Using GPAW and PBEsol, we look for the biaxial strain in its plane at which the calculated film height of Sb2S3 (single layer) equals 4.75 Å, allowing a deviation of 0.01 Å. For this task, the runs have been set up at 0, +0.75, +1.5 and +2.25 % and at no other settings.

We begin with a run at 0 %, which gives 4.97 Å. Since the first run already sat at an end of the range and came out too high, the search can only move the other way. +0.75 % gives 4.90 Å.

The linear estimate based on the last two runs is about +2.36 %. Since +2.25 % is the nearest setting we have, we run there and find 4.75 Å. This meets the target of 4.75 Å within the tolerance, and the search is complete.

Taken together, the calculations above make up the following list of runs, given in chronological order.

| strain (%) | height (Å) |
|---|---|
| 0 | 4.97 |
| 0.75 | 4.90 |
| 2.25 | 4.75 |